**Finding a target band gap among sheets that contain iodine**

Using VASP with r2SCAN+rVV10, we calculate the band gap of 11 sheets that contain iodine one at a time, until one reaches 1.034 eV within 0.100 eV. From earlier calculations, the mean nearest-neighbour distance of each candidate is already known. The values are listed below.

```
candidate          form  mean nearest-neighbour distance (Å)
ZrIN           2 layers                                 2.46
ZrI2           2 layers                                 2.94
FeCoPI         3 layers                                 2.23
PbIBr      single layer                                 3.10
Mg3ICl5        2 layers                                 2.54
GeI2       single layer                                 3.00
MoPI           4 layers                                 2.56
PbI2           3 layers                                 3.23
YCI            2 layers                                 2.25
CdI2           2 layers                                 3.00
PbIF       single layer                                 2.82
```

In earlier results for sheets that contain iodine, crystals whose mean nearest-neighbour distance is larger mostly have a band gap that is larger. This gives us a reasonable order in which to try the candidates.

The calculation for PbIF comes first and gives 2.725 eV. That lies above the target, so we look for a smaller mean nearest-neighbour distance. The choice is ZrIN, whose mean nearest-neighbour distance is 2.46 Å, and the result is 0.986 eV. This is close enough to the target, so we have found the crystal in question.